The question is which of 12 crystals of space group Cmmm has a minimum direct gap of 3.87 eV, within 0.10 eV. The minimum direct gap is calculated with PBEsol in ABINIT 10.8.3, one candidate at a time. For reference, the table gives the formation energy of all candidates. The numbers are from earlier calculations.

| candidate | formation energy (eV/atom) |
|---|---|
| ZrHfO4 | −3.514 |
| TiGeO4 | −2.434 |
| HfSnO4 | −2.634 |
| ZrGeO4 | −2.517 |
| ScAlGa2N4 | −0.939 |
| Ba2SrTi3O9 | −3.231 |
| HfSiSn2O8 | −2.353 |
| HfGeO4 | −2.593 |
| Mg7ZnO8 | −2.596 |
| ZrSiO4 | −2.939 |
| Ba2SrHf3O9 | −3.444 |
| Ba2SrZr3O9 | −3.356 |

The choice of candidate relies on earlier results for crystals of space group Cmmm. In those results, the minimum direct gap is mostly smaller where the formation energy is higher.

1. For ScAlGa2N4, the first candidate, the minimum direct gap is 0.52 eV.
2. This is too low. So a crystal with a lower formation energy is next: ZrSiO4, with −2.939 eV/atom. It gives 1.39 eV.
3. This lies below the target. Next is Ba2SrHf3O9, whose formation energy is lower, at −3.444 eV/atom. Its result is 3.81 eV.

This crystal reaches 3.87 eV within the tolerance. The search stops here.